For ZrTi2Pb3O9 (Pmm2), the biaxial strain in the (001) plane is sought that yields a mean nearest-neighbour distance of 2.028 Å, with a tolerance of 0.001 Å. Answers are obtained from SevenNet-0+D3(BJ) calculations carried out with SevenNet. Runs could be performed exclusively at -1, 0, +1 and +2 %, and no intermediate settings were considered.

We begin at 0 %, which gives 2.033 Å.

The current value is too high. As stretching a crystal usually moves its atoms apart, the appropriate next setting is -1 %, for which the calculation returned 2.028 Å. This falls within the tolerance, and the search is accordingly concluded.